Matching a required effective hole mass among sheets that contain scandium

Here the task is to find, among 12 sheets that contain scandium, a crystal with an effective hole mass of 0.28 mₑ, within 0.03 mₑ. The effective hole mass is calculated in VASP with r2SCAN, candidate by candidate. Earlier calculations give the minimum direct gap of each candidate, as listed below.

| candidate | minimum direct gap (eV) |
|---|---|
| ScBiSb2Te6 | 1.298 |
| Sc6Te4Se4S | 1.412 |
| ScSnSbS4 | 1.167 |
| ScBi2SbTe6 | 1.448 |
| Sc4Te3Se3 | 0.849 |
| ScBiSb2Se6 | 1.626 |
| ScGeBiSe4 | 1.389 |
| ScGe2SbS5 | 0.959 |
| ScGeBiS4 | 1.585 |
| Sc5BiTe7Se2 | 1.032 |
| Sc3BiTe3Se3 | 1.521 |
| ScBiSb2S6 | 1.824 |

Among sheets that contain scandium, a larger minimum direct gap has mostly gone together with a larger effective hole mass in earlier results, and the choice of candidates follows this trend. Sc5BiTe7Se2 is taken first, with a result of 0.34 mₑ. To bring the value down, a crystal with a smaller minimum direct gap is needed. ScGe2SbS5, with 0.959 eV, gives 0.51 mₑ. The result for ScGe2SbS5 moved away from the target, against the rule of thumb, so the minimum direct gap is not all that counts. The search goes on. Since the value is too high, Sc4Te3Se3 is chosen next for its smaller minimum direct gap of 0.849 eV. It yields 0.26 mₑ. It is thus the crystal that was looked for.